## Matching a target estimated Vickers hardness within a set of crystals that contain gallium

Among 14 crystals that contain gallium, we look for one with an estimated Vickers hardness of 6.71 GPa, within 0.10 GPa, calculating the estimated Vickers hardness with PET-OMat-S+D3(BJ) in UPET 0.3.1 for one candidate at a time. Earlier calculations give the mean nearest-neighbour distance for every candidate, as summarised in the following table.

```
candidate	structure	mean nearest-neighbour distance (Å)
AlGa3InAsP4	Cm	2.3846
Ga4Sb2AsP	P-4m2	2.4983
Ga4In3P7	R3m	2.3953
Ga4In3As7	R3m	2.4994
Al2GaSbAs2	P3m1	2.4893
AlGa2In2P5	C2	2.4039
AlGa2In2P5	C222	2.4052
AlGa4AsP4	Cm	2.3657
AlGa5Sb6	Cm	2.6545
Ga2In3Sb2As3	R3m	2.5844
Ga4In3Sb7	R3m	2.6936
Ga2AsP	R3m	2.3841
Ga5AsP4	Imm2	2.3651
Al3Ga2InSb6	C2	2.6704
```

Earlier results for crystals that contain gallium show that those with a larger mean nearest-neighbour distance mostly have a lower estimated Vickers hardness, and we use this to guide the choice among them. For AlGa2In2P5 (C222), the first candidate, we obtain 5.92 GPa. Since the value is too low, the next candidate should have a smaller mean nearest-neighbour distance. We chose Ga5AsP4, with 2.3651 Å, and found 7.26 GPa. Following a straight line through the previous two results, the target lies at a mean nearest-neighbour distance of about 2.3816 Å. We therefore take Ga2AsP, whose mean nearest-neighbour distance of 2.3841 Å is closest among the rest, and obtain 6.66 GPa. This is close enough to 6.71 GPa to satisfy the tolerance, and we take this crystal as the result.